The question addressed was at what pressure the volume per atom of SrTiO3 (Amm2) would be 11.844 Å³, with a tolerance of 0.020 Å³. It was answered by a series of PBE calculations in SIESTA. No settings other than 0, 1.5, 3, 4.5 and 6 GPa could be used for the runs.

The first run, at 0 GPa, gave 12.303 Å³. The current value was too high, and because pressure lowers the volume per atom, the search turned to the side this implied. At 1.5 GPa the result was 12.140 Å³. The last two results, joined by a straight line, pointed to roughly 4.2 GPa. Since 4.5 GPa was the nearest available setting, the run was made there, giving 11.945 Å³. A linear estimate put the target at approximately 6.1 GPa. The closest setting that could be used was 6 GPa, where the result was 11.853 Å³. The run at 6 GPa gave 11.853 Å³, which met the target of 11.844 Å³, so the search concluded after four runs.